Among 10 crystals of space group P4/mmm, we look for an effective electron mass of 0.20 mₑ, within 0.01 mₑ. The effective electron mass of each candidate is calculated in turn, with PBE in VASP. Earlier calculations provide the band gap for all candidates, listed here.

```
candidate   band gap (eV)
GaPb2SbO6             0.4
Ba2CaSn3O9            0.6
RbHf2AlO6             2.4
LuScAl2O6             1.8
CsScNb2O7             1.1
Ba2Sn3PbO9            0.7
HfSiGe2O6             1.1
RbYHf2O6              3.0
LiMg6GaO8             2.4
Ba3Zr2SnO9            2.3
```

For crystals of space group P4/mmm, earlier results give a useful rule: the band gap and the effective electron mass mostly rise together, so a larger band gap points to a larger effective electron mass. We let this guide the search.

Our first calculation is for LiMg6GaO8, with a result of 0.43 mₑ. To bring the result down, we pick a crystal with a smaller band gap, namely CsScNb2O7 at 1.1 eV. The calculation gives 0.48 mₑ. Here the rule of thumb fails: CsScNb2O7 takes us further from the target. The band gap alone does not decide the result, but we continue. Since we are above the target, we move to a smaller band gap. The candidate is GaPb2SbO6 (0.4 eV), and it gives 0.20 mₑ. This crystal is the one we were looking for, since its result lies within the tolerance of the target.